Which share of Ni replaced by Cu gives Ni (fcc) a mean nearest-neighbour distance of 2.548 Å, within 0.004 Å? Runs with PBE in VASP 6.6.1 settle it. The search is limited to 0, 25, 75 and 100 %, as runs at other settings are not possible.

A run at 0 % yields 2.488 Å.
Starting at the extreme setting left a value that is too low. Every remaining setting lies on one side. The next run uses 75 % and gives 2.545 Å.
The result lies within the tolerance, so no further run is needed.